Among 14 point defects in crystals that contain selenium, one is to be found whose change in volume per atom equals 2.0 % within a tolerance of 0.1 %. The candidates are calculated one after another, with PET-OMat-S+D3(BJ) in UPET 0.3.1. The distance to the site's neighbours of each candidate is known from earlier calculations and is listed in the table below.

| candidate | crystal structure | defect | mean distance to neighbours (Å) |
|---|---|---|---|
| WSe2 | P6_3/mmc | 12.5% Rh | 2.551 |
| ZrSnSeS3 | P3m1 | I-doped, cell of 24 atoms | 2.951 |
| Cd4Te3Se | P3m1 | 8.33% Sb | 2.728 |
| WMo3Se3S5 | Pm | Bi-doped, cell of 24 atoms | 2.852 |
| HfSnSe2S2 | P3m1 | Bi-doped, cell of 24 atoms | 2.771 |
| ZrSeS | C2/m | 12.5% N | 2.074 |
| WMoSe2S2 | P3m1 | Bi-doped, cell of 36 atoms | 2.854 |
| Ga2In2TeSe3 | P3m1 | 12.5% Ge, −3% biaxial strain in the (0001) plane | 2.574 |
| AlSbSe3 | P3m1 | 14.3% Ti | 2.578 |
| W2Mo2SeS7 | Cm | P-doped, cell of 24 atoms | 2.449 |
| Hf5Se4S6 | P3m1 | Y-doped, cell of 45 atoms | 2.686 |
| Ga4TeSe3 | P3m1 | Br-doped, cell of 48 atoms | 2.703 |
| Hf2Sn2Se5S3 | Pm | Te-doped, cell of 24 atoms | 2.887 |
| Hf2Se3S | P3m1 | Bi-doped, cell of 24 atoms | 2.980 |

The selection is guided by earlier results for point defects in crystals that contain selenium, in which a larger distance to the site's neighbours mostly accompanies a larger change in volume per atom. A first calculation is made for Bi-doped WMo3Se3S5, giving 1.7 %. As the result is too low, Te-doped Hf2Sn2Se5S3 is taken next, its distance to the site's neighbours of 2.887 Å being larger. The calculation gives 1.9 %. This crystal meets the target within the tolerance, and no further candidates are examined after two runs.